This search aimed to find, among 9 crystals of four elements, one whose formation energy came within 0.080 eV/atom of -1.372 eV/atom. Each candidate was calculated in turn with SevenNet-l3i5 using SevenNet 0.13.0. Earlier calculations had provided the mean nearest-neighbour distance for every candidate. These values are given in the following table.

| candidate | structure | mean nearest-neighbour distance (Å) |
|---|---|---|
| LiAgBi2O6 | R3 | 2.174 |
| TiMoCN | R3m | 2.123 |
| YAl2GaN4 | P2/m | 2.091 |
| BaCuSnSe4 | I4mm | 2.760 |
| Zn4GaCuO6 | P2/m | 2.027 |
| CsGaTeSe | Pmm2 | 2.807 |
| LuYAl2O6 | Pmma | 1.966 |
| Hf2Ta3NbN6 | P-6m2 | 2.223 |
| ScZn2Al3O8 | Cm | 1.915 |

Among crystals of four elements, earlier results had shown that a larger mean nearest-neighbour distance was mostly accompanied by a higher formation energy. I used this to choose the next candidate. The search began with CsGaTeSe, which gave -0.726 eV/atom. The result was too high. A candidate with a smaller mean nearest-neighbour distance was therefore chosen, BaCuSnSe4 at 2.760 Å, and it gave -0.542 eV/atom. The calculation for BaCuSnSe4 did not follow the rule of thumb and led away from the target, so the mean nearest-neighbour distance was not the only factor. Further candidates were then tried. As the result lay above the target, Hf2Ta3NbN6 was taken next for its smaller mean nearest-neighbour distance of 2.223 Å, and it gave -1.339 eV/atom. This crystal met the target within the tolerance, which concluded the search after three runs.